Tuning the volume per atom of Ba2ZrSnO6 (Fm-3m) by strain along [111] under uniaxial stress

The aim is to find the strain along [111] under uniaxial stress that brings the volume per atom of Ba2ZrSnO6 (Fm-3m) to 14.45 Å³, within 0.01 Å³. Each run is a rigid-ion Morse calculation in LAMMPS 22 Jul 2025. For reference, the available settings are -1.5, -0.75, 0, +0.75 and +1.5 %, and no others.

We begin at +1.5 %, which gives 14.50 Å³. So far the result is too high, and stretching a crystal usually gives it more volume. The search therefore continues with +0.75 %, and the value becomes 14.45 Å³. That is close enough to the target of 14.45 Å³, and the search stops here.